# CaTi2PbO6 (P4/mmm): setting the density by changing the pressure

At which pressure does the density of CaTi2PbO6 (P4/mmm) reach 6.17 g/cm³, within 0.01 g/cm³? Calculations with PBE in VASP answer this. Only the values 0, 1.5, 3 and 4.5 GPa can be sampled in the calculations.

At 3 GPa, the first run gives 6.12 g/cm³. The value is too low at this point. We moved to 4.5 GPa, since pressure raises the density. The new value is 6.17 g/cm³. This is within the tolerance of the target. The search ends here.